The question is at which biaxial strain in its plane the mean nearest-neighbour distance of MoSe2 (single layer) reaches 2.5457 Å, within 0.0010 Å. I answered it with r2SCAN calculations in GPAW. Runs are only possible at -2, -1, 0, +1 and +2 %, so I'll stick to those.

At 0 % the first calculation gives 2.5311 Å. So far the value is too low. We know that stretching a crystal usually moves its atoms apart, so the next setting I tried was +2 %. It gave 2.5464 Å. This is close enough to 2.5457 Å, so no further runs were needed.